The question is at which pressure the lattice parameter c of SnPbSe2 (R-3m) reaches 20.7694 Å, within 0.0400 Å. Calculations with PET-OMat-S in UPET provide the answer. Calculations are available only at 0, 2, 4 and 8 GPa, so the search is confined to these settings.

At 8 GPa, the initial run yields 20.5471 Å.

Because pressure usually shortens the lattice parameters, a result that is too low points to the side of the range where 2 GPa lies, and the run at that setting gave 21.0112 Å.

According to a linear estimate from the last two runs, the target lies near 5.1 GPa. At 4 GPa, the nearest setting available, the calculation yields 20.7763 Å.

This lies within the tolerance, and the search ended there.